This search looks for the biaxial strain in the (0001) plane at which the density of Ga5As2P3 (R3m) equals 4.79 g/cm³, with a tolerance of 0.01 g/cm³. The calculations are done with PET-MAD-S 1.6+D3(BJ) in UPET. No setting other than -1.2, 0, +1.2 and +2.4 % is available for a run.

The first run, at +1.2 %, gives 4.61 g/cm³.

It is established that stretching a crystal usually lowers its density. With the value so far too low, the search continues at -1.2 %. The result is 4.79 g/cm³.

With the target at 4.79 g/cm³, the result falls within the tolerance. The search therefore stops.